The task is to set the biaxial strain in the (100) plane so that the mean nearest-neighbour distance of TiMn5Sn2 (Amm2) is 2.56 Å, give or take 0.01 Å. We use PET-OMat-S calculations in UPET 0.3.1. Only the following settings are possible for the runs: -1.5, 0, +1.5 and +3 %.

The first run is at 0 %. It gives 2.53 Å.

The value so far is too low. We know that stretching a crystal usually moves its atoms apart. So the next run used +1.5 %. It gave 2.56 Å.

This is within the tolerance of the target, so the search ends.